A search of crystals of four elements for a specified formation energy

Using MACE-MPA-0 in MACE 0.3.16, the formation energy is calculated for one candidate after another, in order to find which of 10 crystals of four elements reaches −0.61 eV/atom within 0.07 eV/atom.

The table below lists the volume per atom of each candidate, as obtained in earlier calculations.

```
candidate,volume per atom (Å³)
Mg2HfTiO6 (P4mm),14.120
ZrHfTi2Se8 (Pm),22.384
ZnIn2SiO6 (P-6m2),12.215
Na2CeYSe4 (C2/m),27.292
SrSn2PbO6 (I-42m),13.831
Al5SbAsP3 (P1),22.688
ZrGa2PbO6 (R32),11.803
TiSnPb2O6 (I4/m),13.231
KNb2BiO6 (Pmm2),13.901
GaInAsP (I-4m2),25.184
```

Among crystals of four elements, a larger volume per atom has in earlier results mostly gone with a higher formation energy, and the search is guided accordingly.

The search begins with ZrHfTi2Se8. Its formation energy is calculated to be −1.09 eV/atom. As the value falls short of the target, the next candidate should have a larger volume per atom. This is GaInAsP, at 25.184 Å³, which gives −0.29 eV/atom. A straight line through the last two results puts the target at a volume per atom of about 24.064 Å³. Of the crystals left, Al5SbAsP3 comes nearest, with 22.688 Å³. It gives −0.49 eV/atom. The search therefore ends without a match. On the evidence of the results so far and the rule that guided the search, the wanted crystal should have a volume per atom between 22.384 Å³ and 22.688 Å³, yet none of the untried candidates falls within that interval. The closest value obtained was that of Al5SbAsP3, at −0.49 eV/atom.